### Finding the biaxial strain in the (100) plane that gives KAsO2 (Pbcm) a chosen in-plane stress

Using VASP 6.6.1 with PBEsol, we search for the biaxial strain in the (100) plane at which KAsO2 (Pbcm) reaches an in-plane stress of −2.0 GPa, within 0.2 GPa. Calculations are available only at the following settings: -2, -1, +1 and +2 %.

Our starting point is +1 %, which gives 0.9 GPa. The value so far is too high. Since more stretching needs more tensile stress, the next setting should lie on the side this indicates, so we try −2 %. It gives −1.9 GPa. That is close enough to −2.0 GPa, and the search stops after two runs.